In this protocol the biaxial strain in the (100) plane is varied until the strain normal to the plane of CuSnH12N2O6 (P-1), calculated with rev-vdW-DF2 in VASP 6.6.1, matches 1.1 % within 0.2 %. Only the settings -3, -1.5, +1.5 and +3 % are admissible in the runs, which means that the search proceeds over these values alone.

At +1.5 %, the starting point of the search, the result is -0.8 %. As the current result is too low and a crystal that is stretched in a plane usually gets thinner across it, the search continues on the side this indicates, with -1.5 %. That run gives 0.8 %. The change moved the value toward the target without reaching it. The next run is therefore made further on, at -3 %, and yields 1.6 %. The target of 1.1 % is bracketed by the results for -3 % and -1.5 %, two neighbouring settings, but both remain outside the tolerance. Of the two, -1.5 % comes closest with 0.8 %. Linear interpolation suggests that the target would be met at about -2.1 %.